### Locating the biaxial strain in the (001) plane at which ZrSi2O6 (C222) reaches a set minimum direct gap

At which biaxial strain in the (001) plane does the minimum direct gap of ZrSi2O6 (C222) reach 5.067 eV, within 0.002 eV? We answer this with PBEsol calculations in GPAW. All crystals entered the calculations in structures previously relaxed with PBE. The available runs cover 0, +1.5, +3 and +4.5 % and no other settings.

Starting from +1.5 %, the calculation returns 5.063 eV. Too low, but a single run does not tell us the direction. At 0 % the result is 5.068 eV.

The result is close enough to 5.067 eV, and no further runs are needed. An interpolation between the runs puts the exact value of 5.067 eV at about +0.30 %.